For CsPbBr2Cl (P4/mmm), we search for the biaxial strain in the (110) plane that brings the band gap to 1.267 eV, within 0.010 eV. Each run uses LDA in the unnamed code. Only the settings -2, -1, 0, +1 and +2 % are available for a run, and the search stays within them.

Starting at 0 %, we find 1.209 eV. The result lies below the target, and one run leaves the direction open. We therefore calculate at +2 % and find 1.262 eV. This meets the target of 1.267 eV within the tolerance, after two runs in total.